This search concerns ScAlO3 (I4/mcm): which pressure brings its volume per atom to 9.095 Å³, within 0.020 Å³? Each run is a calculation with MACE-MPA-0+D3(BJ) in MACE. The available settings are limited to 0, 3, 6 and 12 GPa, and no runs can be made at other values.

The first run, at 0 GPa, gives 9.356 Å³. It is known that pressure lowers the volume per atom. With the current value too high, this points to 3 GPa as the next setting, which gives 9.226 Å³.

By a linear estimate from the last two runs, the target lies near 6.0 GPa. The closest available setting, 6 GPa, gives 9.108 Å³. The result lies within the tolerance of the target value, so the search is complete after three runs.